A target onset of strong absorption among crystals of space group Amm2

The workflow calculates the onset of strong absorption of 8 crystals of space group Amm2, one at a time. It stops when a result lies within 0.1 eV of 5.7 eV. The calculations use HSE06 in VASP. Earlier calculations provide the starting data. The table lists the band gap for each candidate.

```
candidate     band gap (eV)
Ba3CdO4                1.56
NbTlF8                 3.34
TaTlF8                 3.25
TlSbF8                 2.85
Ba3PbO4                2.73
Mg4GaInAg2S8           3.10
VTlF8                  3.19
Ba3SnO4                2.48
```

The choice of candidates is guided by earlier results for crystals of space group Amm2. In these, the onset of strong absorption is mostly higher when the band gap is larger.

The search starts with Ba3SnO4. The result is 3.6 eV.

Since the value is too low, the next crystal needs a larger band gap. NbTlF8 has a band gap of 3.34 eV. Its calculated value is 5.7 eV.

Its result matches the target of 5.7 eV within the tolerance. This crystal is the one sought.